### Identification of a crystal of prescribed band gap among crystals that contain nickel

For 8 crystals that contain nickel, the band gap is computed one by one with PBE0 using VASP 6.6.1, until a value of 1.8 eV within 0.2 eV is found. The geometries used here had been relaxed with PBE. For each candidate, the mean atomic mass is available in advance, as shown below.

```
candidate            structure  mean atomic mass (u)
K2NiF4                  I4/mmm                  30.4
ZrNiSn            half-Heusler                  89.5
CoNiF4                    Cmmm                  32.3
KNiF3         cubic perovskite                  31.0
Ti2NiPtSi2               P-4m2                  67.6
ZrHfTiNi3Sn3                Cm                  94.4
Zr2NiPdSn2               P-4m2                  97.5
Zr2HfNi3Sn3               Imm2                  99.2
```

For crystals that contain nickel, a smaller band gap has mostly been found together with a higher mean atomic mass in earlier results, and candidates are chosen on this basis. Starting with Zr2NiPdSn2, the result is 0.9 eV. As the value lies below the target, ZrNiSn is selected, having a lower mean atomic mass of 89.5 u. It gives 1.2 eV. A straight line through the last two results puts the target at a mean atomic mass of about 73.5 u. Of the candidates left, Ti2NiPtSi2 comes nearest, at 67.6 u. It gives 1.5 eV. Since the result is too low, a lower mean atomic mass is required. The candidate CoNiF4 (32.3 u) gives 5.5 eV. On the basis of the results obtained and the rule by which the search was guided, the wanted crystal is expected to have a mean atomic mass between 32.3 u and 67.6 u. No untried candidate falls within this range, and the search is therefore closed without a match. The closest result, 1.5 eV, was obtained for Ti2NiPtSi2.